Calculations with PBE in CP2K were used to find the biaxial strain in the (110) plane at which LiCl (rock salt) has a minimum direct gap of 6.007 eV, within 0.020 eV. Only 0, +0.8, +1.6 and +2.4 % are available as settings for these runs.

The first run, at +2.4 %, gave 5.957 eV. Since the first run already used an extreme setting and its value came out too low, the search could only continue in one direction. The next run was made at +1.6 %, which gave 6.058 eV. No setting was found that meets the tolerance. The target of 6.007 eV lies between the results for the neighbouring settings +1.6 % and +2.4 %, but neither is close enough. The closest is +2.4 %, with 5.957 eV. A straight line between the two results reaches the target at about +2.00 %.